# Finding the pressure that gives GaBPN (P3m1) a target lattice parameter a

Which pressure gives GaBPN (P3m1) a lattice parameter a of 3.1790 Å, to within 0.0100 Å? Runs with MACE-MPA-0 in MACE 0.3.16 settle the question. For this task, you pick your runs from 0, 5, 10 and 15 GPa and from nothing else.

You start at 0 GPa and obtain 3.2071 Å. So far the result is too high. We know that pressure usually shortens the lattice parameters. This tells us which side to search, and the next run uses 5 GPa, which gives 3.1589 Å. The target of 3.1790 Å lies between the results for 0 GPa and 5 GPa, which are neighbours among the available settings. Neither result falls within the tolerance, so the search ends without a match. The closest is 5 GPa with 3.1589 Å, and linear interpolation puts the target at about 2.9 GPa.